# A search over the biaxial strain in the (001) plane for a chosen mean nearest-neighbour distance of SiO2 (P1)

Using Vashishta in LAMMPS 22 Jul 2025, we seek the biaxial strain in the (001) plane for which the mean nearest-neighbour distance of SiO2 (P1) comes to 1.588 Å, allowing a tolerance of 0.001 Å. Because the runs could be performed only at -1, -0.5, 0, +0.5 and +1 %, the search for the wanted value is restricted to these settings.

The search opens with a run at 0 %, which gives 1.593 Å. The value so far was too high. Because stretching a crystal usually moves its atoms apart, the next run used -0.5 %, which gave 1.590 Å. The straight line through the two latest points crosses the target at about -0.83 %, and the nearest available setting, -1 %, yields 1.588 Å. That is close enough to the target of 1.588 Å, and the search is complete after three runs.